A target electron affinity among sheets that contain selenium

We search 11 sheets that contain selenium for an electron affinity of 3.944 eV, with a tolerance of 0.050 eV. Candidates are calculated one by one using rev-vdW-DF2 in Quantum ESPRESSO 7.5. Earlier calculations give the band gap for every candidate. These values are collected in the following table.

```
candidate                           form  band gap (eV)
Pt3Se4S2                        2 layers            0.5
InSe                        single layer            1.6
WSe2       turned 180°, Se over a hollow            1.4
PdSeO3                          2 layers            1.0
ZrHf2Se6                        2 layers            0.4
PtSeS                           2 layers            0.5
Sc2Te2Se                    single layer            0.3
Ga2SeS                          2 layers            1.6
AlIn2Se3                    single layer            1.8
ZrSe2                       single layer            0.4
MoSe2      turned 180°, Se over a hollow            1.3
```

Among sheets that contain selenium, a larger band gap has mostly gone with a smaller electron affinity in earlier results. The search uses this to choose candidates.

For Pt3Se4S2, the first candidate, the calculation gives 4.891 eV.

This is too high, so the next candidate has a larger band gap: InSe, with 1.6 eV. It gives 3.972 eV.

With this result the target of 3.944 eV is met, and the search among the crystals is complete.